The question is which of 11 crystals of space group Amm2 has a minimum direct gap of 4.34 eV, within 0.10 eV. We calculate the minimum direct gap one candidate at a time, with SCAN in VASP. The following table lists the formation energy for each candidate, taken from earlier calculations.

| candidate | formation energy (eV/atom) |
|---|---|
| KZr2AlO6 | −3.1270 |
| BaZr2SnO6 | −3.1778 |
| Ag2PtI3Br | −0.2462 |
| KLaZr2O6 | −3.5813 |
| Al4Sb3As | −0.2756 |
| KLaHf2O6 | −3.6645 |
| KNbO3 | −2.7287 |
| KLaTi2O6 | −3.4497 |
| K2PtI3Br | −1.2200 |
| Ba3SnO4 | −2.5228 |
| Ba3PbO4 | −2.4789 |

We are guided by earlier results for crystals of space group Amm2, in which those with a higher formation energy mostly show a smaller minimum direct gap.

The first candidate is KLaTi2O6, and its minimum direct gap comes out as 2.58 eV. That is too low, so we turn to a crystal with a lower formation energy: KLaHf2O6, whose formation energy is −3.6645 eV/atom. It gives 4.29 eV. This is the crystal we were looking for, and the search ends here.